**Target density of SiSn7 (P3m1): scan over biaxial strain in the (0001) plane**

This search looked for the biaxial strain in the (0001) plane at which SiSn7 (P3m1) had a density of 5.418 g/cm³, within 0.010 g/cm³. All runs used GFN1-xTB in tblite 0.8.0. The available settings were -1.5, -0.75, 0, +0.75 and +1.5 %, and no runs were made at other values.

Starting at 0 %, the calculation returned 5.472 g/cm³. The next setting followed from physics: stretching a crystal usually lowers its density. As the value was too high, we ran +0.75 %, which gave 5.419 g/cm³. This was close enough to the target, and we stopped the search at that point.